The target is a minimum direct gap of 0.9 eV, within 0.1 eV. There are 13 crystals that contain aluminium to choose from. Each is calculated in turn with r2SCAN in VASP. The volume per atom of every candidate is known from earlier calculations. We list them below.

```
candidate       structure  volume per atom (Å³)
Hf2NbAlO8             I-4                  10.4
Al3CuAs2Se2         P-4m2                  22.2
AlAgO2             Pna2_1                  12.7
BaNb2Al2Pb3O12       I4mm                  12.4
Al3Ga2Sb5           I-4m2                  29.3
Ga3AlN4                Cm                  11.2
CaHfAl2O6             R32                   9.8
Al6AsP5              C222                  20.9
AlGaB2N4             Amm2                   8.2
Al2Ga2InAs5           R3m                  23.9
ZnAlNO             Pmc2_1                  11.0
AlBSbP               P3m1                  19.5
BaTiAl2O6             R32                  10.8
```

For crystals that contain aluminium, earlier results link the volume per atom and the minimum direct gap. A larger volume per atom mostly means a smaller minimum direct gap. The choice of candidates follows this rule.

We start with CaHfAl2O6, which gives 4.5 eV. The result is above the target. The next choice is Al3Ga2Sb5, with a larger volume per atom of 29.3 Å³. It gives 1.0 eV. This crystal meets the target. The search took two runs.